The question addressed here is which of 11 crystals that contain antimony has a minimum direct gap of 1.91 eV, within 0.10 eV. The minimum direct gap is calculated for one candidate at a time with PBE0@PBE in GPAW 26.7.0. The atomic positions and cell shapes were taken from earlier relaxations carried out with r2SCAN. The following table lists the candidates together with their mean atomic mass, which is already known.

```
candidate,structure,mean atomic mass (u)
Ga6SbAs3P2,Cm,69
Zr2Pb4Sb2O13,Imm2,70
Bi5Sb3S12,Pm,90
Al2GaInSbAs3,Cm,73
Al3GaSb4,Cc,80
B2SbAs,R3m,55
Al2SbAs,R3m,63
AlGa2Sb2As,Imm2,81
KSbO3,R-3,42
Al2In3Sb5,Imm2,101
KMgSb,P4/nmm,62
```

Among crystals that contain antimony, previous calculations indicate that a higher mean atomic mass generally accompanies a smaller minimum direct gap. The search is directed accordingly.

The search begins with AlGa2Sb2As, for which the calculation gives 1.49 eV. As the result is too low, Al2GaInSbAs3 is chosen next, its mean atomic mass of 73 u being lower. It produces 1.86 eV. The result matches the target of 1.91 eV, so this crystal is the one sought, found after two runs.